The strain along [0001] under uniaxial stress at which the volume per atom of W3Mo5N8 (P3m1) equals 9.92 Å³ within 0.01 Å³ is sought. Calculations are carried out with PBEsol in Quantum ESPRESSO. The available settings are limited to 0, +0.8, +1.6 and +2.4 %, and no runs are possible at other values.

At 0 %, a value of 9.88 Å³ is obtained in the first run. The next setting is +1.6 %, since the value so far is too low and stretching a crystal usually gives it more volume. The run with +1.6 % returns 9.96 Å³. The last two runs are joined by a straight line, which meets the target at roughly +0.80 %. A run at +0.8 %, the nearest available setting, yields 9.92 Å³. With this result inside the tolerance, the search is complete after three runs.